Our target is a film height of 3.513 Å for ZrSnTeSe3 (single layer), within 0.008 Å, and the setting to vary is the biaxial strain in its plane. Each run is a PET-OMAD-S calculation in UPET. The choice is limited, as the calculations can be carried out only at -1.5, 0, +1.5 and +3 %.

The opening run is made at 0 % and returns 3.455 Å. This is below the target, but one run alone cannot say in which direction to move. A second run at +3 % gives 3.342 Å.

Drawing a straight line through the two most recent results puts the target near -1.5 %. We run at -1.5 %, the closest setting on offer, and get 3.510 Å. That is within the tolerance, so the search stops here.